Here I look among 13 sheets that contain tantalum for one with a work function of 5.30 eV within 0.04 eV, calculating each candidate in turn with PBE+D3(BJ) in the unnamed code. For each candidate I already know the mean nearest-neighbour distance from earlier calculations:

| candidate | form | mean nearest-neighbour distance (Å) |
|---|---|---|
| TaWS4 | single layer | 2.4270 |
| ZrHfTaSe6 | 2 layers | 2.6303 |
| TaWSe4 | single layer | 2.5557 |
| Ta2NiS5 | single layer | 2.3432 |
| TaSnS4 | 2 layers | 2.4831 |
| Ta3VSe8 | single layer | 2.5413 |
| TaSn2SeS5 | single layer | 2.4954 |
| TaBiS4 | 4 layers | 2.4896 |
| TaSnSe2S2 | 2 layers | 2.5296 |
| TaSnSe4 | 2 layers | 2.6096 |
| TaS2 | turned 180°, S over Ta | 2.4686 |
| TaMoSe4 | 3 layers | 2.5531 |
| TaSe2 | 4 layers | 2.5943 |

Earlier results for sheets that contain tantalum show that those with a larger mean nearest-neighbour distance mostly have a smaller work function. I use this to choose the next candidate.

For ZrHfTaSe6, my first candidate, I obtain 4.96 eV.

The result is below the target. Next I try TaWSe4, whose mean nearest-neighbour distance is smaller (2.5557 Å), and obtain 5.27 eV.

The result for TaWSe4, 5.27 eV, reaches the target of 5.30 eV after two runs in total.